We search for the pressure that brings the volume per atom of SiGeO4 (Ima2) to 15.2 Å³ ± 0.3 Å³. All runs use PET-OMat-S in UPET 0.3.1. Runs are possible only at 0, 1.5, 3 and 6 GPa.

A first calculation at 0 GPa yields 20.9 Å³. The value so far is too high. Since pressure lowers the volume per atom, the next setting is 3 GPa. It gives 16.1 Å³. That moved toward the target but fell short. At 6 GPa, further on, the result is 15.3 Å³. This is within the tolerance, so the search ends.